This entry tracks the search for the biaxial strain in its plane that brings the maximum zone-centre phonon frequency without LO shift of ZrS2 (single layer) to 359 cm⁻¹, within 1 cm⁻¹, using SevenNet-l3i5 calculations in SevenNet. Keep in mind that results exist only at -1.5, -0.75, 0, +0.75 and +1.5 %.

The search begins at 0 %, with a result of 354 cm⁻¹. That is too low, and one run doesn't show which way to go, so a second run follows at -1.5 %. It gives 364 cm⁻¹. A linear estimate from the last two runs points to about -0.75 %. We use -0.75 %, the closest setting available, and get 359 cm⁻¹. That counts as a match for the target, and the search ends here after three runs.